## The biaxial strain in the (001) plane that brings TiAl2 (I4_1/amd) to the wanted volume per atom

You want to know what biaxial strain in the (001) plane brings the volume per atom of TiAl2 (I4_1/amd) to 16.167 Å³, give or take 0.030 Å³. I find out with PET-OMAD-S in UPET. I can run the calculations at 0, +1, +2 and +3 % and at no other settings.

The first run, at 0 %, gives 15.553 Å³.
So far the value comes out too low. I choose +2 % next because stretching a crystal usually gives it more volume, and it gives 15.965 Å³.
The linear estimate from the last two runs puts the target at about +3.0 %. At +3 %, the closest setting I can use, the value is 16.167 Å³.
With 16.167 Å³ at +3 %, the target is met after three runs.